At which thickness of a film with (11-20) faces does the mean nearest-neighbour distance of ZrMoN2 (P-6m2) reach 2.07 Å, to within 0.01 Å? Calculations with PBE in VASP are used to find out. A run may be requested at 4.5, 6, 7.5 and 9 Å, but not at any other setting.

We begin at 7.5 Å, which gives 2.11 Å. That is too high, and one run does not show which way to go, so a second run is made at 9 Å. It gives 2.12 Å. The last step went the wrong way, so the next run is at 4.5 Å, on the other side. It gives 2.05 Å. One result at 4.5 Å and another at 7.5 Å lie on either side of the target, so we take 6 Å, which lies between them. The result is 2.07 Å. This is within the tolerance of the target, and the search is complete.

The table below lists every run described above, in the order in which it was carried out.

| thickness (Å) | mean nearest-neighbour distance (Å) |
|---|---|
| 7.5 | 2.11 |
| 9 | 2.12 |
| 4.5 | 2.05 |
| 6 | 2.07 |